At which pressure does the mean nearest-neighbour distance of ZnPbS2 (R-3m) reach 2.70 Å, within 0.01 Å? Calculations with PET-OMat-S in UPET answer this. We can compute results at 0, 2, 4 and 6 GPa, and at no other setting.

At 4 GPa, the first run yields 2.65 Å. The value so far is too low. It is known that pressure usually brings the atoms closer together. The next run therefore used 2 GPa and gave 2.67 Å. The last two runs suggest, on a straight line, about -1.0 GPa. So the next run is at 0 GPa, the nearest setting. It gives 2.70 Å. The result lies within the tolerance. No further runs are needed.